Calculations with MS2 in VASP, one candidate at a time, are used to find which of 14 crystals that contain platinum has a density of states near the Fermi level of 1.046 states/eV per atom, within 0.030 states/eV per atom. These calculations start from structures that had already been relaxed with r2SCAN.

The table below lists the candidates with their mean atomic mass, which is already known.

```
candidate,mean atomic mass (u)
NbAlCuPt (F-43m),94.63
Pd3Pt2Ge2Sn3 (P3m1),121.08
Al4NiPt2Ru (Cmmm),82.23
Al3Cu2Pt (Fmm2),67.19
ZrPt3Si2Ge2 (Pm),109.74
Pd3Pt2Si3Ge2 (P3m1),93.89
LiPt7 (Fm-3m),171.56
CoNi2PtSi4 (Pm),60.47
La2Hg3Pt3 (Amm2),183.10
PtSi (Pmmn),111.58
Cu4Pt (R-3m),89.85
Nb2NiPt (P2/m),109.90
Pt2Mo (Immm),162.04
TiPt (P4/nmm),121.47
```

Earlier calculations on crystals that contain platinum show that the density of states near the Fermi level mostly increases with the mean atomic mass. This rule, which we apply only to crystals that contain platinum, guides the choice. The first candidate is Nb2NiPt, and its density of states near the Fermi level comes out as 0.953 states/eV per atom. We are below the target, so we move to TiPt, with a higher mean atomic mass of 121.47 u. Its result is 1.037 states/eV per atom. Since this crystal meets the target, the search is finished after two runs.